### Tuning the lattice parameter b of TaNbN2 (Pmm2) by share of N replaced by C

The aim was to find the share of N replaced by C at which the lattice parameter b of TaNbN2 (Pmm2) reached 2.948 Å, within 0.001 Å. This was done with PET-MAD-S 1.6 calculations in UPET 0.3.1. Only the settings 0, 6.25, 12.5 and 25 % were available for the runs.

The first run, at 6.25 %, gave 2.955 Å.

Too high a value had been obtained, and with only one run the direction was unclear. At 0 %, the second run gave 2.948 Å. This was within the tolerance, and the search ended there.